At which shear strain between [001] and [100] does the mean nearest-neighbour distance of NiMo (Pmma) come to 2.563 Å, to within 0.003 Å? Calculations with PBEsol in the unnamed code are used to answer this. Calculations are available only at the following settings: 0, +2.25, +4.5 and +6.75 %.

The search begins at 0 %, where the result is 2.573 Å. At the extreme setting used first, the value was too high. This leaves only the settings on one side to be tried. The run at +2.25 % gives 2.556 Å. Although the target of 2.563 Å lies between the results for 0 % and +2.25 %, two adjacent settings, neither result is within the tolerance, and no further setting remains. Of the two, +2.25 % is closer, with 2.556 Å. A linear estimate places the target at about +1.3 %.